The task is to find, among 12 crystals that contain titanium, one with a volume per atom of 15.18 Å³, to within 0.30 Å³. Each candidate needs its own PBE calculation in VASP. For each candidate you already know the mean atomic mass, as listed here.

```
candidate   structure  mean atomic mass (u)
TiCrSn           Pnma                    73
Ti5Co            R-3m                    50
Ti2MoSiC2      P6_3mc                    41
Y2TiAlO6       P4/mmm                    35
ZrTiGe2O6         R3m                    38
HfTiSi2        Pmc2_1                    71
Ba2SrTi3O9       P3m1                    43
Ti4V3Mn5         Amm2                    52
TiTlAsSe5         P-1                    90
Ti3V3Ge5         C2/m                    60
TiO2         P4_2/nmc                    27
Ti4TaC5        I4/mmm                    43
```

Past results for crystals that contain titanium guide the search. In these crystals a higher mean atomic mass mostly means a larger volume per atom.

For Ti4V3Mn5, the first candidate, you obtain 13.45 Å³.

Since the value falls short of the target, Ti3V3Ge5 comes next, with a higher mean atomic mass of 60 u. It gives 15.00 Å³.

The value is close enough to 15.18 Å³, so this crystal is the answer.